**Matching a target band gap among crystals of three elements**

Which of 15 crystals of three elements has a band gap of 0.745 eV, within 0.100 eV? The band gap is calculated with HSE06 in PySCF, one candidate at a time. Before these calculations, the crystal structures were relaxed with r2SCAN.

For every candidate, the mean atomic mass is known in advance, as the table shows.

\begin{tabular}{lrr}
\hline
candidate & structure & mean atomic mass (u) \\
\hline
NbFeSb & half-Heusler & 90.17 \\
BaTiS3 & P3m1 & 56.28 \\
CdPbSe2 & P6\_3mc & 119.39 \\
Hg2SeS & P-4m2 & 128.05 \\
CdGeAs2 & I-42d & 83.72 \\
Ge3Te2Se & P-3m1 & 92.01 \\
CsCaBr3 & cubic perovskite & 82.54 \\
B2SbAs & R3m & 54.58 \\
Ag3SBr & R3 & 87.11 \\
CdSnP2 & I-42d & 73.27 \\
ZnHg2S3 & P3m1 & 93.79 \\
GaInSb2 & P3m1 & 107.02 \\
Hg2SeS & P3m1 & 128.05 \\
BaTiO3 & cubic perovskite & 46.64 \\
Pb2TeS & Pmm2 & 143.51 \\
\hline
\end{tabular}

Previous results for crystals of three elements point to a simple pattern. Where the mean atomic mass is higher, the band gap is mostly smaller, and the search follows that.

The search opens with NbFeSb, and the result is 1.222 eV. The result is above the target. Moving to a higher mean atomic mass, we try ZnHg2S3 (93.79 u), which gives 0.678 eV. This is the crystal we were looking for, found after two runs.